The question is which biaxial strain in the (0001) plane brings the volume per atom of LaYO3 (P3m1) to 15.07 Å³, within 0.02 Å³. It is answered by PBE calculations carried out with VASP. Runs are available at -1.2, 0, +1.2 and +2.4 % and at no intermediate or further settings.

The first run, at 0 %, gives 15.22 Å³.

It is known that stretching a crystal usually gives it more volume. With the current value too high, this points to −1.2 % as the next setting. The run gave 15.06 Å³. This is within the tolerance, so the search ends after two runs.